Which of 16 crystals that contain aluminium has a Young's modulus of 97.1 GPa, within 9.0 GPa? To answer this, we calculated the Young's modulus of the candidates one at a time, with SevenNet-l3i5 in SevenNet. Earlier calculations have already given the mean nearest-neighbour distance for every candidate, and these values are collected in the following table.

| candidate | structure | mean nearest-neighbour distance (Å) |
|---|---|---|
| Ti3NbAl2C2 | P-6m2 | 2.3147 |
| Al5As2P3 | R3m | 2.3958 |
| Al3GaO6 | R3 | 1.8866 |
| TiAl3O6 | R3 | 1.8955 |
| Al2Ga2PN3 | Pm | 1.9739 |
| Al2CoAg | P4/mmm | 2.5626 |
| AlCo | CsCl type | 2.4721 |
| Al3SbAs2 | P3m1 | 2.5345 |
| LiAlSi | P4/nmm | 2.6423 |
| AlB2P3 | Imm2 | 2.0303 |
| AlGaInAs3 | P3m1 | 2.5169 |
| TiAl2Ni | P3m1 | 2.5701 |
| Al2GaInSbP3 | P1 | 2.4399 |
| Al5GaSb3As3 | Pm | 2.5643 |
| AlGaAg2Se4 | Aem2 | 2.4542 |
| EuAl9CoPd | P-6m2 | 2.5539 |

Since earlier work on crystals that contain aluminium found that a larger mean nearest-neighbour distance usually accompanies a lower Young's modulus, the candidates were chosen with this in mind. A first calculation, for EuAl9CoPd, yielded a Young's modulus of 66.5 GPa. With the value below the target, we moved to AlGaAg2Se4, whose mean nearest-neighbour distance of 2.4542 Å is smaller, and found 38.1 GPa. Contrary to the trend we had relied on, AlGaAg2Se4 moved the result away from the target, which tells us that more than the mean nearest-neighbour distance is at work. We went on with the search. With the value below the target, we moved to Ti3NbAl2C2, whose mean nearest-neighbour distance of 2.3147 Å is smaller, and found 181.6 GPa. A straight line through the last two results puts the target at a mean nearest-neighbour distance of about 2.3968 Å. Of the remaining candidates, Al5As2P3 comes nearest with 2.3958 Å, and it gave 95.9 GPa. The search therefore stopped with this crystal as the one being looked for.